### Which biaxial strain in the (0001) plane brings WMoTe2S2 (P3m1) to the target volume per atom?

At which biaxial strain in the (0001) plane does the volume per atom of WMoTe2S2 (P3m1) come to 18.8 Å³, within 0.1 Å³? We answer this with PET-OMAD-S+D3(BJ) calculations in UPET. We can only run the calculation at -3, -2, -1 and 0 %.

Our first run is at -3 % and gives 18.6 Å³. With the value too low at this point, the physics helps: stretching a crystal usually gives it more volume. Following that, the next setting is -1 %, which gave 19.1 Å³. From a straight line through the two latest points, the target should lie near -2.2 %. At -2 %, the nearest available setting, we get 18.9 Å³. This is close enough to the target of 18.8 Å³, and the search ends after three runs.